**Protocol: selecting one of the crystals that contain tin by its density**

Aim: a crystal among 13 crystals that contain tin with a density of 5.149 g/cm³, within 0.100 g/cm³. Method: rev-vdW-DF2 in VASP, one candidate at a time.

I use the known mean atomic mass of each candidate, given in this table:

| candidate | structure | mean atomic mass (u) |
|---|---|---|
| Ge4Sn4SeS7 | P1 | 67 |
| SnPb4Te4Se | P4mm | 154 |
| MgSn3O4 | Amm2 | 56 |
| CdSnBr2O2 | P4mm | 70 |
| Si5SnC4 | R3m | 31 |
| ZrSn3Se4S4 | P3m1 | 74 |
| TaSn3SeS7 | P3m1 | 70 |
| ZrTiSn2Se4S4 | P3m1 | 68 |
| PtSnTe4 | P2/m | 137 |
| Sn4Se3S | Pm | 93 |
| CuGe2SnTe5 | P3m1 | 107 |
| Sn6SeO5 | Amm2 | 73 |
| MgSn2O3 | Cmme | 52 |

Earlier results for crystals that contain tin show that those with a higher mean atomic mass mostly have a higher density. I use this to guide the choice of the next candidate.

My first calculation is for Sn6SeO5. It gives 6.078 g/cm³.

With the result above the target, I go to a lower mean atomic mass and calculate MgSn2O3 (52 u). It gives 4.742 g/cm³.

Linear estimate from the last two results: the target at a mean atomic mass near 58 u. The closest remaining candidate is MgSn3O4, with 56 u, and it yields 5.175 g/cm³.

That matches the target of 5.149 g/cm³ within the tolerance, and I stop after three runs.